Aim: find the pressure at which B (R-3m) has a lattice parameter a of 4.8600 Å (tolerance 0.0040 Å). Method: PBE+D3, run in VASP. The available settings are 0, 2.5, 5, 7.5 and 10 GPa. No runs are possible between or beyond them.

At 0 GPa the result is 4.8805 Å. The result is too high, and pressure usually shortens the lattice parameters. Moved to 5 GPa accordingly, which gives 4.8428 Å. Drawing a straight line through the last two points puts the target near 2.7 GPa. The closest setting on offer is 2.5 GPa. Result: 4.8612 Å. This is close enough to 4.8600 Å, so the search ends here, after three runs.